## Finding the pressure at which HfSnSe4 (P-4m2) reached a chosen mean nearest-neighbour distance

Using PBEsol in VASP, we searched for the pressure at which the mean nearest-neighbour distance of HfSnSe4 (P-4m2) came to 2.6418 Å, within 0.0007 Å. The only settings at which runs could be carried out were 0, 0.5, 1, 1.5 and 2 GPa.

I started at 0 GPa, which gave 2.6469 Å.

At this point the value was too high. From physics, pressure usually brings the atoms closer together. Following this, 1 GPa was run next and gave 2.6395 Å.

The last two runs, joined by a straight line, pointed to about 0.69 GPa. Since the nearest available setting was 0.5 GPa, the run was made there. It gave 2.6431 Å.

Although the target of 2.6418 Å fell between the results of 0.5 GPa and 1 GPa, neither of these neighbouring settings came within the tolerance, so the search found no setting. The nearest result was 2.6431 Å, obtained with 0.5 GPa. Linear interpolation placed the target at roughly 0.68 GPa.